**Finding a crystal with a wanted Young's modulus among crystals that contain tin**

We want to find, among 11 crystals that contain tin, one with a Young's modulus of 23 GPa give or take 3 GPa. Each candidate is calculated in turn using UPET with PET-OMat-S. From earlier calculations, the mean nearest-neighbour distance of every candidate is already known:

```
candidate,structure,mean nearest-neighbour distance (Å)
CoSn,CsCl type,2.73
Si5Sn2Pb,Pm,2.46
Si8GeSn3,P31m,2.45
AuPtSn2,P-3m1,2.77
Ag2HgSnSe2S2,C2,2.55
Cr6SiSnB,P-6,2.30
Cu3Au4PdSn4,C2/m,2.72
Ni3Au2Sn2,C2/m,2.58
Si5Sn3,R3m,2.52
CdSnTeSe,P3m1,2.81
Hf4PtSnC4,P3m1,2.21
```

Among crystals that contain tin, a larger mean nearest-neighbour distance has mostly gone with a lower Young's modulus in earlier results, and the search uses this to choose candidates.

The first candidate is Cu3Au4PdSn4, and its Young's modulus comes out at 66 GPa.

The result is above the target. Next is CdSnTeSe, whose mean nearest-neighbour distance is larger at 2.81 Å, and it comes out at 22 GPa.

This is the crystal we were looking for, and the search ends here.